**Locating a crystal with a given minimum direct gap among crystals that contain yttrium**

We search 8 crystals that contain yttrium for a minimum direct gap of 3.80 eV, with a tolerance of 0.20 eV, calculating one candidate at a time with PBE0@PBE in GPAW. The crystal structures had been relaxed with PBEsol before these calculations were carried out. The following table gives the known mean atomic mass for each candidate.

```
candidate  structure  mean atomic mass (u)
YNbO4           P2_1                    41
Sr2YTaF12       C222                    42
YGa4InN6        P3m1                    47
LaYSi2O7          C2                    36
Y2AlInN4        P3m1                    47
YAlInN3         P3m1                    45
LaYGa2O6      P4/mmm                    46
La2YAl3O9       Cmmm                    39
```

To guide the choice, we rely on earlier results for crystals that contain yttrium: where the mean atomic mass is higher, the minimum direct gap is mostly smaller.

1. The search begins with Y2AlInN4, for which the result is 2.72 eV.
2. This is too low, so the next candidate should have a lower mean atomic mass: YAlInN3, with 45 u. It gives 3.85 eV.

This crystal meets the requirement, so no further candidates need to be checked.